**Screening crystals of space group Cmmm for a chosen density of states near the Fermi level**

Aim of this series: pick out, from 13 crystals of space group Cmmm, a crystal with a density of states near the Fermi level of 0.52 states/eV per atom within 0.06 states/eV per atom, calculating one candidate at a time with LDA (VWN) in FLEUR. The crystal structures had been relaxed with PBE before these calculations.

Before the runs, the mean atomic mass of all candidates was available, as follows.

```
candidate  mean atomic mass (u)
Nb4CN3                    53.21
CoNiCu2                   61.18
HfTi                     113.18
TiMo                      71.91
TaNb3C4                   63.46
Cr2AlB2                   30.52
TiTaSi2                   71.25
NbRuO4                    43.00
V4CN3                     32.23
ScHf                     111.72
TaNb3P4                   72.95
ZrHf                     134.86
Fe5Pt                     79.05
```

Guide for the choice: in earlier results for crystals of space group Cmmm, those with a higher mean atomic mass mostly also had a higher density of states near the Fermi level.

1. A first calculation on Fe5Pt gave a density of states near the Fermi level of 0.72 states/eV per atom.
2. To bring the value down toward the target, a lower mean atomic mass was tried: TiTaSi2, at 71.25 u, which gave 0.56 states/eV per atom.

The value fell within the tolerance, so the search ended with this crystal.